**Candidates for a given mean nearest-neighbour distance from crystals that contain yttrium**

Among 12 crystals that contain yttrium, which one has a mean nearest-neighbour distance of 3.553 Å? The tolerance is 0.040 Å. Candidates are calculated one after another with PBEsol in GPAW.

Below, the candidates are listed with their known mean atomic mass.

| candidate | structure | mean atomic mass (u) |
|---|---|---|
| Ca2Y2As2C | P-6m2 | 60.0 |
| YPS4 | I-4 | 41.4 |
| YGaO3 | P6_3/mmc | 41.3 |
| Na2LiY3S6 | C2/m | 42.7 |
| LuYGa2In4 | Pmm2 | 107.8 |
| YNi2Rh3 | Cmmm | 85.8 |
| YTiAl2O6 | P4/mmm | 28.7 |
| YTlS2 | R-3m | 89.4 |
| LaY | WC type | 113.9 |
| Y4As2S3 | P-6m2 | 66.8 |
| YScAlInN4 | P2/m | 41.5 |
| Y4PTe3 | Pm-3m | 96.2 |

Among crystals that contain yttrium, a higher mean atomic mass mostly goes with a larger mean nearest-neighbour distance. The search uses this rule to choose the next candidate.

The calculation for LuYGa2In4 comes first. It yields 3.080 Å. The value is below the target. The next candidate needs a higher mean atomic mass. LaY has 113.9 u and gives 3.575 Å. This is the crystal that was looked for. No further candidates need to be checked.